Calculations with PBEsol in GPAW 26.7.0 are used to find the strain along [0001] under uniaxial stress at which GaCuPCl (R3m) attains a mean nearest-neighbour distance of 2.286 Å, to within 0.001 Å. Calculations are available only at the settings 0, +1.5, +3 and +4.5 %.

Starting at 0 %, the calculation returns 2.280 Å.

Physical reasoning fixes the next step. The present value is too low, and stretching a crystal usually moves its atoms apart, so the search continues with +1.5 %, giving 2.286 Å. With the result inside the tolerance, the search is complete after two runs.